We determine the thickness of a film with (100) faces at which W2MoSi6 (C2/m) has a surface energy of 2.368 J/m². The tolerance is 0.010 J/m². Calculations use r2SCAN as implemented in the unnamed code. Calculations are available only at 3.9, 7.8, 11.7 and 15.6 Å.

At 7.8 Å, the first calculation yields 2.561 J/m². This is above the target. We probe a second setting, 11.7 Å, to find the trend. The result is 2.610 J/m².

The step moved the value away from the target. A run at 3.9 Å, on the opposite side, returns 2.366 J/m². This agrees with the target within the tolerance, and the search ends.